Our goal is a crystal with a band gap of 2.03 eV, within 0.09 eV, chosen from 12 crystals of space group Cm. The calculations use G0W0@PBE in VASP, and we run them for one candidate at a time. The crystal structures used here were relaxed beforehand with a different method, PBEsol.

The table below lists the mean atomic mass of each candidate, which is already known:

\begin{tabular}{lr}
\hline
candidate & mean atomic mass (u) \\
\hline
Al3AsP2 & 36.3 \\
Al3GaSb3As & 73.9 \\
YAlGaInN4 & 44.6 \\
Tl3AsSeS2 & 118.7 \\
Al3SbAsP & 51.4 \\
Al3InAs4 & 61.9 \\
AlIn3P4 & 61.9 \\
NaLiSi4N6 & 18.9 \\
Al3Ga3As2P4 & 47.0 \\
Ge2Bi2Te5 & 133.5 \\
YAlGaN3 & 37.9 \\
AlGaSbP & 62.4 \\
\hline
\end{tabular}

Earlier calculations on crystals of space group Cm show a trend that guides our choice: crystals of this kind with a higher mean atomic mass mostly have a smaller band gap.

To begin, we calculate Ge2Bi2Te5 and obtain a band gap of 0.43 eV.

Too low. So the next pick has a lower mean atomic mass. Tl3AsSeS2, with 118.7 u, gives 1.20 eV.

Too low, so next comes Al3GaSb3As with a lower mean atomic mass of 73.9 u, giving 1.15 eV.

The result for Al3GaSb3As does not follow the rule of thumb and moves away from the target. So we should not rely on the mean atomic mass alone. The search continues. Since the value is too low, a crystal with a lower mean atomic mass is chosen next. This is Al3SbAsP, with 51.4 u, and it gives 1.53 eV.

The last two results define a straight line, and that line meets the target at a mean atomic mass of about 21.8 u. Of the remaining candidates, NaLiSi4N6, with 18.9 u, is the best match. It gives 6.37 eV.

A straight line through the last two results puts the target at a mean atomic mass of about 48.0 u. Of the candidates left, Al3Ga3As2P4 comes nearest, with 47.0 u, and it gives 1.99 eV.

This lies close enough to 2.03 eV, so the search ends with this crystal after six runs.